### Screening crystals of space group R3c that contain oxygen for a target mean nearest-neighbour distance

Which of 12 crystals of space group R3c that contain oxygen has a mean nearest-neighbour distance of 2.021 Å, within 0.007 Å? We calculated the mean nearest-neighbour distance with PBE in SIESTA, one candidate at a time.

Below, each candidate is listed together with its known mean atomic mass.

```
candidate,mean atomic mass (u)
AlInO3,37.96
ScAlO3,23.99
MnPbO3,62.03
LaBiO3,79.18
MnSnO3,44.33
TiMnO3,30.16
LuGaO3,58.54
ScGaO3,32.54
BiFeO3,62.56
ScInO3,41.55
GaInO3,46.51
AlBiO3,56.79
```

The choice of candidates was guided by earlier results for crystals of space group R3c that contain oxygen, in which a higher mean atomic mass mostly goes with a larger mean nearest-neighbour distance. The first candidate, MnPbO3, gives a mean nearest-neighbour distance of 2.056 Å. With the value above the target, the search moved to AlBiO3, a crystal with a lower mean atomic mass (56.79 u), which gives 2.017 Å. This agrees with the target of 2.021 Å within the tolerance, so this crystal is the one sought, identified after two runs.